This section searches 8 films that contain copper for one with an electron affinity of 3.32 eV. A deviation of 0.10 eV is allowed. Each candidate is calculated separately with HSEsol in VASP 6.6.1. The atomic positions and cells were relaxed with PBEsol beforehand.

The table below lists the band gap of each candidate. These values come from earlier calculations.

| candidate | crystal structure | film | band gap (eV) |
|---|---|---|---|
| Li9CuO5(311) | – | 14 Å, Cu at the surface | 3.122 |
| CuAgO(100) | P4_322 | 4.4 Å | 1.368 |
| InCuSe2(110) | I-42d | 6.1 Å | 1.418 |
| ScCuS2(11-20) | P3m1 | 5.6 Å | 1.938 |
| YCuSO(11-20) | R3m | 9.5 Å | 2.700 |
| LiCuS2(100) | Pnnm | 11.7 Å | 1.113 |
| GaCuO2(11-20) | P6_3/mmc | 4.5 Å | 2.003 |
| LuCuIN(11-20) | P3m1 | 5.6 Å | 1.969 |

The choice of candidate follows earlier results. For films that contain copper, the electron affinity mostly falls as the band gap rises.

The first crystal to be calculated is LiCuS2(100). It gives 5.26 eV. This result is too high. So the next candidate should have a larger band gap. I chose GaCuO2(11-20), with a band gap of 2.003 eV. It gives 3.64 eV. Since the value is too high, the search moves to a larger band gap. The next candidate is YCuSO(11-20), with 2.700 eV. It gives 2.18 eV. After three runs, no matching crystal was found. The search rule and the earlier results set the expected band gap between 2.003 eV and 2.700 eV. However, no untried candidate has a band gap in this interval. The nearest result belongs to GaCuO2(11-20), with a value of 3.64 eV.